**Screening crystals that contain antimony for a wanted minimum direct gap**

Which of these 11 crystals that contain antimony reaches a minimum direct gap of 2.1 eV (within 0.1 eV)? We check one candidate after another with r2SCAN calculations in VASP.

The table below lists the formation energy for each candidate, as found in earlier calculations.

| candidate | formation energy (eV/atom) |
|---|---|
| TlSbF8 (Amm2) | −2.24 |
| K2TaSbO6 (P4/mmm) | −2.37 |
| CuAgSb2Se4 (Pmn2_1) | −0.23 |
| B3SbP2 (Cmc2_1) | −0.10 |
| Na6SbAsO8 (P23) | −1.79 |
| ScPdSb (half-Heusler) | −1.15 |
| TaAl2SbO8 (P2) | −2.81 |
| Rb3SbBr6 (Fm-3m) | −1.54 |
| SrCa2SbN (P4/mmm) | −1.23 |
| Al2GaSbP2 (Imm2) | −0.47 |
| Cs2LiSbI6 (Fm-3m) | −1.30 |

The choice is guided by a trend seen in earlier results for crystals that contain antimony: the ones with a higher formation energy mostly have a smaller minimum direct gap.

The first candidate, Al2GaSbP2, gives 1.1 eV. That is too low, so we pick a crystal with a lower formation energy next: SrCa2SbN, whose formation energy is −1.23 eV/atom. It gives 0.6 eV. The result for SrCa2SbN went the wrong way, so the formation energy alone does not decide it. We continue with the search. Since that falls short, we go for a lower formation energy. K2TaSbO6, with a formation energy of −2.37 eV/atom, gives 2.1 eV. So this crystal matches within the tolerance, and the search stops here.